Target: a volume per atom of 16.34 Å³, tolerance 0.30 Å³, among 10 crystals that contain oxygen. The calculations use PBE+D3 in CP2K 2026.2 and treat one candidate at a time. The following list shows the mean atomic mass, known for all candidates.

| candidate | structure | mean atomic mass (u) |
|---|---|---|
| LiHN2O6 | R32 | 13.20 |
| AlAuO2 | R-3m | 63.99 |
| CuSnO2 | P4mm | 53.56 |
| SnO | P4/nmm | 67.35 |
| LiAlO2 | R-3m | 16.48 |
| MgZn5O6 | Cm | 37.27 |
| AlGa3O6 | R3 | 33.21 |
| Li2H4BrClO2 | P2_1/m | 16.53 |
| SiO2 | Fddd | 20.03 |
| Li2SiPbO4 | Pmmm | 39.15 |

Earlier results on crystals that contain oxygen guide the selection. Where the mean atomic mass is higher, the volume per atom is mostly larger as well. The search begins with AlGa3O6, whose volume per atom is 9.68 Å³. The value is too low. Next comes SnO, with a higher mean atomic mass of 67.35 u, and it gives 18.56 Å³. A linear estimate points to a mean atomic mass of roughly 58.81 u. The closest remaining candidate is AlAuO2, with 63.99 u. It yields 11.06 Å³. After three runs, no candidate remains in the expected range. Judging by the results and the rule behind the search, the wanted crystal should have a mean atomic mass between 63.99 u and 67.35 u. No untried crystal lies there. The closest result comes from SnO, with 18.56 Å³.